## A search of crystals of space group R-3m that contain tellurium for a chosen maximum zone-centre phonon frequency without LO shift

The aim is to identify, among 12 crystals of space group R-3m that contain tellurium, a crystal with a maximum zone-centre phonon frequency without LO shift of 156 cm⁻¹ within 4 cm⁻¹, calculating the maximum zone-centre phonon frequency without LO shift of one candidate after another with PET-OMat-S in UPET.

Earlier calculations give the mean nearest-neighbour distance of each candidate, as listed in the table below.

| candidate | mean nearest-neighbour distance (Å) |
|---|---|
| Pb5TeSe2S2 | 3.0815 |
| SmLuTe2 | 3.0505 |
| Cd4SnTe5 | 3.0716 |
| Na6TeC | 2.7632 |
| TbLuTe2 | 3.0372 |
| Sn5TeSe2S2 | 2.9985 |
| Ge5TeSe2S2 | 2.8009 |
| SnSb2Te2Se2 | 2.9739 |
| NaInTe2 | 3.0938 |
| AuIrTe2 | 2.6234 |
| GeBi2Te2Se2 | 2.9595 |
| ZnPbTe2 | 3.0128 |

Within crystals of space group R-3m that contain tellurium, previous results suggest that a larger mean nearest-neighbour distance usually comes with a lower maximum zone-centre phonon frequency without LO shift, so the mean nearest-neighbour distance serves as a guide.

1. The search opens with Pb5TeSe2S2, for which the result is 211 cm⁻¹.
2. To bring the result down, a crystal with a larger mean nearest-neighbour distance is needed, and NaInTe2, with a mean nearest-neighbour distance of 3.0938 Å, gives 157 cm⁻¹.

The value is close enough to the target of 156 cm⁻¹, so the search ends with this crystal.